Target: a density of 8.719 g/cm³ (tolerance 0.020 g/cm³) for MoGe (P2_13), adjusted through the biaxial strain in the (001) plane. Method: PBE, VASP 6.6.1. Within this data set, the setting takes the values -1, 0, +1 and +2 % only.

At −1 %, the first calculation yields 9.077 g/cm³. The value obtained so far is too high, and stretching a crystal usually lowers its density. The search therefore moved to +1 %, where the result is 8.832 g/cm³.

A straight line through the last two runs reaches the target at about +1.9 %. The nearest available setting is +2 %, which gives 8.713 g/cm³. The result agrees with the target of 8.719 g/cm³ within the tolerance, so no further runs were made.